## Choice of biaxial strain in the (001) plane for a target strain normal to the plane in Zr3HfTi2N6 (Amm2)

Problem: at which biaxial strain in the (001) plane does the strain normal to the plane of Zr3HfTi2N6 (Amm2) reach -1.3 %, within 0.1 %? Calculations with PBE in VASP 6.6.1 answer this. Admissible settings: -3, -1.5, +1.5 and +3 %. No intermediate values can be computed.

The search begins at -3 %, where the value is 1.6 %. The current result is too high. It is known that a crystal that is stretched in a plane usually gets thinner across it. The search therefore moves to -1.5 %, which yields 0.8 %. The linear estimate from the last two runs is about +2.4 %. The next run is at the nearest setting, +3 %, and gives -1.3 %. The tolerance is met, so no further run is needed.